There are 11 crystals of space group R-3m to choose from. The aim is a c-axis thermal expansion coefficient at 300 K of 17.18 ×10⁻⁶/K, within 0.70 ×10⁻⁶/K. Candidates are calculated one after the other with PBEsol in VASP 6.6.1. We already have the bulk modulus of each candidate from earlier calculations. The values are as follows.

| candidate | bulk modulus (GPa) |
|---|---|
| Al2PN | 150.36 |
| RbYO2 | 87.36 |
| LuTlSe2 | 46.75 |
| Al2SbP | 83.34 |
| LiYSe2 | 45.54 |
| RbScS2 | 52.05 |
| InAlN2 | 214.66 |
| NaYO2 | 88.33 |
| NaScSe2 | 46.74 |
| KYO2 | 87.97 |
| GaAlN2 | 247.88 |

Earlier results for crystals of space group R-3m help here. In them, bulk modulus and c-axis thermal expansion coefficient at 300 K mostly move in opposite directions. The choice of candidate follows from this.

The first crystal tried is GaAlN2. The result is 8.81 ×10⁻⁶/K. The result is too low. The search moves to a lower bulk modulus. The next candidate is Al2PN, at 150.36 GPa. It yields 8.31 ×10⁻⁶/K. Against the rule of thumb, Al2PN moved the value away from the target. The bulk modulus is therefore not the only thing that matters. The search proceeds. Since the result is too low, the next candidate has a lower bulk modulus. It is RbScS2, whose bulk modulus is 52.05 GPa. The calculation gives 17.35 ×10⁻⁶/K. This value is close enough to 17.18 ×10⁻⁶/K. The search is complete after three runs.